The task is to find the biaxial strain in the (111) plane at which the density of SiC (zinc blende) reaches 3.341 g/cm³, within 0.006 g/cm³, using LDA calculations in Quantum ESPRESSO. The available settings were limited to -1, -0.5, 0, +0.5 and +1 %.

With the setting at +1 %, the first result is 3.226 g/cm³. With the value too low, the choice of the next setting follows from the fact that stretching a crystal usually lowers its density. It is +0.5 %, with a result of 3.254 g/cm³. The last two runs, joined by a straight line, point to about -1.05 %. The run is made at -1 %, the nearest available setting, with a result of 3.343 g/cm³. That result lies close enough to 3.341 g/cm³, so no further run is needed.